The aim is to find the biaxial strain in the (111) plane at which MgO (rock salt) has a birefringence of 0.009, within 0.001. The runs were made with r2SCAN in the unnamed plane-wave code. Runs are possible at -1.5, 0, +1.5 and +3 %, and not at any setting in between.

The search starts at 0 %, with a result of 0.000.

The value is below the target, and a single run does not show which way to go. A second run at -1.5 % gives 0.009. The result lies within the tolerance, and the search stops here.